### Screening crystals that contain barium for a target mean nearest-neighbour distance

This search goes through 11 crystals that contain barium one at a time, calculating the mean nearest-neighbour distance with SevenNet-0+D3(BJ) in SevenNet 0.13.0, until one reaches 1.9699 Å within 0.0200 Å.

The mean atomic mass is available for all the candidates, as follows.

| candidate | structure | mean atomic mass (u) |
|---|---|---|
| BaSrZr2O6 | Amm2 | 50 |
| Ba3HfSn2O9 | P4/mmm | 65 |
| BaLiCl3 | cubic perovskite | 50 |
| BaWS4 | I4_1/a | 75 |
| BaSrZrSnO6 | F-43m | 53 |
| Ba2AlGa3O8 | P3 | 46 |
| BaTiAl2O6 | R32 | 34 |
| BaNa2MgP2O8 | P-3m1 | 28 |
| BaLiH3 | cubic perovskite | 29 |
| BaAl2O4 | P6_322 | 36 |
| BaO2 | I4/mmm | 56 |

The choice is steered by earlier results for crystals that contain barium, in which mean atomic mass and mean nearest-neighbour distance mostly rise together, a higher mean atomic mass going with a larger mean nearest-neighbour distance.

We begin with BaSrZr2O6. Its mean nearest-neighbour distance is calculated as 2.2359 Å. Too high. Moving to a lower mean atomic mass, we try BaTiAl2O6 (34 u), which gives 1.9216 Å. By a linear estimate the target sits at a mean atomic mass of about 36 u, so the next candidate is BaAl2O4, with 36 u, the nearest of those left. Result: 1.9196 Å. Against expectation, BaAl2O4 lands further from the target. Mean atomic mass is evidently not the only factor, and the search continues. As the result is below the target, the next candidate should have a higher mean atomic mass. Ba2AlGa3O8, at 46 u, comes out at 1.9608 Å. That is the one. Four runs in all.